Target: a formation energy of -0.953 eV/atom, within 0.100 eV/atom. The candidates are 9 crystals that contain titanium. We run PBEsol calculations in VASP 6.6.1, one crystal after another. The mean nearest-neighbour distance of every candidate is already known from earlier calculations. Here they are.

| candidate | structure | mean nearest-neighbour distance (Å) |
|---|---|---|
| HfTi4N5 | I4/m | 2.093 |
| HfTiCuSb3 | Pmm2 | 2.802 |
| HfTi2C3 | Immm | 2.174 |
| ZrTiO4 | I4_1/amd | 1.850 |
| Ti2CuPt | P4mm | 2.611 |
| TiAl3CoW | Amm2 | 2.648 |
| Ba2TiNbO6 | P4/mmm | 2.174 |
| CaTiO3 | I4/mcm | 2.037 |
| Ti3V2WSi2 | Pm | 2.578 |

We pick candidates using earlier results for crystals that contain titanium. In that group, mean nearest-neighbour distances and formation energies mostly rise together.

Candidate 1 is TiAl3CoW. It gives -0.229 eV/atom. The result is above the target. The next candidate should have a smaller mean nearest-neighbour distance. We take Ti3V2WSi2, whose mean nearest-neighbour distance is 2.578 Å, and get -0.200 eV/atom. The result for Ti3V2WSi2 moved away from the target, against the rule of thumb. So the mean nearest-neighbour distance is not all that matters. Since the value is too high, we look for a smaller mean nearest-neighbour distance. HfTi2C3 has 2.174 Å. It gives -0.908 eV/atom. This crystal matches the target within the tolerance. The search is done.